Calculations with PBEsol in Quantum ESPRESSO 7.5 are used to find the strain along [100] under uniaxial stress at which Li2MnO3 (C2/m) has a volume per atom of 8.15 Å³, to within 0.01 Å³. At settings other than -1.5, -0.75, 0, +0.75 and +1.5 %, no runs could be done.

A first run at 0 % results in 8.11 Å³.

Up to this point the value was too low. It is known that stretching a crystal usually gives it more volume, so the search moved to +0.75 % and obtained 8.14 Å³. This is within the tolerance, so the search ended after two runs.